For Al6CuPt2 (P-3m1), the thickness of a film with (10-10) faces is sought at which the density of states near the Fermi level comes to 0.442 states/eV per atom (within 0.010 states/eV per atom). Calculations with PBEsol in CP2K were used for this. All structures were relaxed with PBE before these calculations were carried out. It should be kept in mind that calculations are possible at 3.6, 7.2, 10.8 and 14.3 Å and at no other settings.

At 14.3 Å, a value of 0.407 states/eV per atom is obtained.
10.8 Å was taken next, giving 0.409 states/eV per atom. This follows because the first run, made at an extreme setting, was too low, so only settings on one side were left.
The direction was correct but the step was too short. At 7.2 Å, further along, 0.440 states/eV per atom is obtained.
The result is close enough to the target of 0.442 states/eV per atom, and three runs were needed in total.

A summary of all runs, in the order of execution, is given here.

| thickness (Å) | DOS within 0.2 eV of the Fermi level (states/eV per atom) |
|---|---|
| 14.3 | 0.407 |
| 10.8 | 0.409 |
| 7.2 | 0.440 |